CoSe (NiAs type): which pressure gave the Fermi velocity we were after

We wanted to find the pressure at which CoSe (NiAs type) had a Fermi velocity of 3.56 ×10⁵ m/s, give or take 0.01 ×10⁵ m/s. For that we ran PBEsol in VASP 6.6.1. Only the settings 0, 1.5, 3 and 6 GPa are admissible for the calculations.

At 1.5 GPa, the starting point, the calculation gave 3.58 ×10⁵ m/s.

The value so far was too high. One point could not tell us the direction, so a second run at 0 GPa was needed, and it gave 3.56 ×10⁵ m/s.

That was within the tolerance, so we stopped there.